At which biaxial strain in the (001) plane does the density of Ge (diamond) come to 5.280 g/cm³, within 0.020 g/cm³? This is answered by PBEsol calculations carried out in GPAW 26.7.0. Runs are restricted to -3.6, -2.4, -1.2 and 0 %, and no other settings can be used.

The calculation at 0 % yields 5.243 g/cm³.

It is known that stretching a crystal usually lowers its density. With the current value too low, -1.2 % was therefore chosen next, and 5.322 g/cm³ was obtained.

The search ends without a match. The results for -1.2 % and 0 %, which are adjacent settings, bracket 5.280 g/cm³, yet both fall outside the tolerance. 0 % comes closest, at 5.243 g/cm³. Linear interpolation places the target at roughly -0.6 %.